### The pressure at which Sb (Pm-3m) reaches a target volume per atom

The task: find the pressure at which Sb (Pm-3m) has a volume per atom of 27.9 Å³, to within 0.1 Å³. We compute with LDA+SOC in VASP. Only 0, 1, 2 and 3 GPa are available as settings for the runs.

The first run, at 0 GPa, gives 28.3 Å³.
We know that pressure lowers the volume per atom. With the current value too high, this points to 1 GPa, which yields 27.9 Å³.
That is close enough to the target 27.9 Å³, and the search ends. It takes two runs in total.